This entry seeks a crystal with an electron affinity of 4.45 eV, within 0.06 eV, among 9 films that contain phosphorus. Each candidate is calculated in turn with LDA, using Quantum ESPRESSO. For each candidate, the mean nearest-neighbour distance has already been calculated. The values are as follows.

```
candidate           crystal structure                    film  mean nearest-neighbour distance (Å)
Al2Ga3P5(010)                      Cm                   5.7 Å                               2.3189
Al3In2As3P2(11-20)                R3m                   8.1 Å                               2.4197
B5As2P3(110)                        –  8 Å, As at the surface                               1.9169
GaIn2P3(100)                     Imm2                   4.0 Å                               2.3436
InBP2(11-20)                      R3m                   3.6 Å                               2.0199
BP(110)                             –   8 Å, P at the surface                               1.9049
Ga3As2P(10-10)                      –  10 Å, P at the surface                               2.3538
K3P(0001)                    P6_3/mmc                   9.7 Å                               3.2203
Ga3AsP2(100)                    I-4m2                   7.7 Å                               2.3312
```

For films that contain phosphorus, earlier calculations indicate that the electron affinity is mostly smaller where the mean nearest-neighbour distance is larger. The selection of candidates follows this trend. Al2Ga3P5(010) is taken first. Its electron affinity is 5.36 eV. The result exceeds the target. The next candidate is therefore Al3In2As3P2(11-20), whose mean nearest-neighbour distance is larger at 2.4197 Å, and it yields 4.37 eV. The straight line through the two most recent results meets the target at a mean nearest-neighbour distance of about 2.4116 Å. Nearest of the rest is Ga3As2P(10-10), at 2.3538 Å, with a result of 4.25 eV. Contrary to the rule of thumb, Ga3As2P(10-10) lies further from the target, which shows that the mean nearest-neighbour distance is not all that counts. With the result below the target, Ga3AsP2(100) follows, having a mean nearest-neighbour distance of 2.3312 Å, which is smaller. Its result is 4.39 eV. That result is within the tolerance, and this crystal is therefore the one sought.